The aim is the biaxial strain in the (10-10) plane at which the band gap of SrBi2O6 (P-31m) comes to 1.802 eV, within 0.005 eV. The runs use r2SCAN+SOC in the unnamed code. Only the settings 0, +1.5, +3 and +4.5 % can be computed.

A first calculation at 0 % returns 1.813 eV. Starting from an end of the range gave a value that was too high. All remaining settings lie on one side, and +3 % is next. The result is 1.748 eV.

With the target bracketed by 0 % and +3 %, the next setting is +1.5 %, which yields 1.786 eV. The settings 0 % and +1.5 % are neighbours, and the target of 1.802 eV falls between their results. Neither is within tolerance. The best available is 0 %, with 1.813 eV. Interpolation between the two suggests about +0.6 %.

For reference, the full set of runs follows in chronological order.

```
strain (%)  band gap (eV)
0                   1.813
3                   1.748
1.5                 1.786
```